### Determination of the pressure at which TaVO5 (Pm) reaches a specified density

At which pressure does the density of TaVO5 (Pm) come to 5.7 g/cm³, to within 0.1 g/cm³? Calculations with PBE in Quantum ESPRESSO are used to answer this. Calculations are available only at the following settings: 0, 1.5, 3, 4.5 and 6 GPa.

Starting at 1.5 GPa, the value obtained is 5.9 g/cm³.
So far the result is too high. It is known that pressure raises the density. The search therefore moves to 0 GPa, which yields 5.7 g/cm³.
This value meets the target of 5.7 g/cm³ within the tolerance, which concludes the search.